Which biaxial strain in the (0001) plane brings the density of states near the Fermi level of Zr6FeTe2 (P-62m) to 0.82 states/eV per atom? We accept results within 0.02 states/eV per atom. Each run is done with SIESTA at the vdW-DF-C09 level. Before these calculations, all structures had been relaxed with PBE. Runs can be done at -3, -1.5, 0, +1.5 and +3 % and nowhere else. Any answer has to come from one of these settings.

We start at -3 %. The result is 1.05 states/eV per atom. The opening run used one end of the settings. Its value is above what we want. Only the settings on one side can help now. With 0 %, the result is 0.83 states/eV per atom. That is within the tolerance of the target. The search ends here.